Which of 8 crystals of space group P-43m has a minimum direct gap of 1.24 eV, within 0.06 eV? To answer this, the minimum direct gap was calculated for one candidate at a time with PBE+D3 in SIESTA. The volume per atom of each candidate, known from earlier calculations, is listed in the following table.

\begin{tabular}{lr}
\hline
candidate & volume per atom (Å³) \\
\hline
In3BP4 & 21.9 \\
H4BrN & 10.4 \\
Zn4TeSe3 & 24.0 \\
Mg4TeSe3 & 28.1 \\
GaIn3P4 & 24.9 \\
ZnCd3S4 & 23.4 \\
Cd4TeSe3 & 29.7 \\
AlIn3P4 & 24.8 \\
\hline
\end{tabular}

Since, for crystals of space group P-43m, a larger volume per atom has mostly been found together with a smaller minimum direct gap, this trend served as a guide for the choice.

The first candidate is ZnCd3S4, with a calculated minimum direct gap of 1.49 eV.

The value lies above the target. The search therefore moves to AlIn3P4, whose volume per atom of 24.8 Å³ is larger, and obtains 1.24 eV.

This crystal is therefore the one sought, and the search ends here.